**Electron affinity screening of sheets that contain sulfur**

We search 12 sheets that contain sulfur for an electron affinity of 4.56 eV within 0.07 eV, running LDA in Quantum ESPRESSO 7.5 on one candidate after another. The table below lists the band gap of each candidate from earlier calculations.

```
candidate                form  band gap (eV)
SnSeS            single layer          0.832
PtS2                 2 layers          0.671
SnS              single layer          1.079
MoS2                 3 layers          0.948
Zr2Se3S          single layer          0.297
FePS4            single layer          0.327
GaInSeS          single layer          1.329
TaVPbS6          single layer          0.491
Hf4Se5S3         single layer          0.466
HfS2       parallel, S over S          0.896
WMoSe3S          single layer          1.680
ZrS2             single layer          0.962
```

Within sheets that contain sulfur, a larger band gap mostly means a smaller electron affinity, as earlier results show. This trend steers the selection. First, ZrS2 yields 5.54 eV. The result exceeds the target. We move to a larger band gap and take WMoSe3S (1.680 eV), which yields 3.90 eV. A straight line through the last two results puts the target at a band gap of about 1.391 eV. The closest remaining candidate is GaInSeS, at 1.329 eV, and it gives 4.60 eV. This crystal fits the target of 4.56 eV, and the search stops here.